Target: maximum zone-centre phonon frequency without LO shift of 522 cm⁻¹, within 20 cm⁻¹, among 9 crystals that contain germanium. Method PBEsol, program VASP, one candidate per run. Values of volume per atom for the candidates are known from earlier calculations and are given in the following table.

```
candidate	structure	volume per atom (Å³)
ZrSiGe2	P-4m2	24.4
GePbO4	Cmmm	11.7
Si2GeSnO8	C2	15.4
Zn2GeSnN4	Pc	12.4
CsGeI2Br	P4/mmm	38.0
Ca6GeO8	Fm-3m	13.7
TiVGe2	Pmm2	14.8
Ta3Si5Ge	C2	14.6
SiGe5	I-4m2	22.3
```

Among crystals that contain germanium, earlier results indicate that a larger volume per atom mostly goes with a lower maximum zone-centre phonon frequency without LO shift. The choice of candidates was guided by this.

The search begins with TiVGe2, which gives 347 cm⁻¹.

Since the result is too low, GePbO4 follows, its volume per atom being smaller at 11.7 Å³. It gives 705 cm⁻¹.

The target corresponds, by a straight line through the two latest results, to a volume per atom of about 13.3 Å³. Ca6GeO8 is closest at 13.7 Å³. It gives 515 cm⁻¹.

This matches the target within the tolerance, and the search ends with this crystal.